We ask at which biaxial strain in the (001) plane the in-plane stress of Sc2Ni3Ru3C2 (P-4m2) reaches -8.5 GPa, within 0.7 GPa, and answer this with calculations using MACE-MPA-0 in MACE 0.3.16. Runs are available at -2, -1, +1 and +2 % and at no other settings.

The first run, at -1 %, gives -3.8 GPa. The search now has a value that is too high. Because more stretching needs more tensile stress, it turns to -2 %, and this run produces -8.3 GPa. This is within the tolerance of the target value, so the search ends.